Searching among crystals that contain arsenic for a chosen maximum zone-centre phonon frequency without LO shift

A maximum zone-centre phonon frequency without LO shift of 686 cm⁻¹, within 20 cm⁻¹, is the target. The 13 candidates are crystals that contain arsenic, and each is calculated individually with PET-MAD-S 1.6 in UPET 0.3.1.

Earlier calculations give the mean nearest-neighbour distance of every candidate. These values are collected in the table below.

| candidate | mean nearest-neighbour distance (Å) |
|---|---|
| AlGa2AsN2 (P3m1) | 2.004 |
| NbMoAs4 (Cm) | 2.581 |
| Al4GaAs2P3 (Imm2) | 2.388 |
| In4AsN3 (P-43m) | 2.255 |
| B2SbAs (P3m1) | 2.125 |
| LiCu4As2P (P4/mmm) | 2.381 |
| BSbAsP (R3m) | 2.136 |
| Al3InAs4 (P-43m) | 2.489 |
| K4AsF (R-3m) | 2.875 |
| RbAsTe2 (P4/mbm) | 3.023 |
| MgGa2As2 (R-3m) | 2.544 |
| Al5In2As5P2 (R3m) | 2.448 |
| Ga2In4Sb3As3 (Cm) | 2.614 |

Among crystals that contain arsenic, a larger mean nearest-neighbour distance mostly goes with a lower maximum zone-centre phonon frequency without LO shift, as earlier results show. The search uses this to choose the next candidate.

LiCu4As2P is calculated first. The result is 508 cm⁻¹. A result that is too low calls for a smaller mean nearest-neighbour distance. The candidate B2SbAs has 2.125 Å. It yields 692 cm⁻¹. This value is within the tolerance. The search thus ends after two runs with this crystal.